This brief records a search among 12 crystals that contain antimony for a band gap of 0.85 eV (tolerance 0.03 eV). Each candidate is calculated in turn with VASP at the G0W0@r2SCAN level. The crystal structures had been relaxed beforehand with HSE06.

For all candidates, the mean atomic mass is available in advance, as follows.

```
candidate	structure	mean atomic mass (u)
Ga4SbAs3	P6_3mc	78
AlInSbAs	P3m1	85
Al3Ga3Sb2As3P	Cm	66
AlSb	zinc blende	74
Li9BiSb2	Immm	43
GaSb	zinc blende	96
B4SbP3	I-42m	32
Al4Sb2AsP	Cm	57
B2SbAs	Cm	55
Ga4SbAs3	Cmc2_1	78
Ga3Sb2As5	Imm2	83
Ga4SbP3	P-43m	62
```

In earlier results for crystals that contain antimony, the mean atomic mass and the band gap mostly move in opposite directions, so that a higher mean atomic mass tends to accompany a smaller band gap. This informs the choice of candidate.

Al4Sb2AsP is calculated first. Its band gap is 1.60 eV. The result is too high, so a crystal with a higher mean atomic mass is taken next: GaSb, with a mean atomic mass of 96 u. It gives 0.86 eV. With this result inside the tolerance, the crystal is identified and the search stops.